Screening crystals of space group Imm2 for a target minimum direct gap

The task is to find, among 8 crystals of space group Imm2, one whose minimum direct gap is 1.40 eV to within 0.03 eV. Each candidate is calculated separately with LDA in CP2K.

From earlier calculations we know the volume per atom of each candidate. These values are collected below.

| candidate | volume per atom (Å³) |
|---|---|
| Sc2Al2GaP5 | 21.65 |
| Ga5AsP4 | 20.18 |
| MgHg2S3 | 23.94 |
| SiGe2 | 20.99 |
| Sc2Al2GaN5 | 11.77 |
| ZnCd4Se2S3 | 24.26 |
| AlGa2SbP2 | 22.32 |
| GaIn2P3 | 23.06 |

Among crystals of space group Imm2, a larger volume per atom mostly goes with a smaller minimum direct gap, according to earlier results. We use this to choose the next candidate. The first candidate is MgHg2S3, with a minimum direct gap of 0.41 eV. Too low. A smaller volume per atom should help, so the next candidate is Ga5AsP4, with a volume per atom of 20.18 Å³. It gives 1.42 eV. Since this result lies within the tolerance, this crystal is the one sought.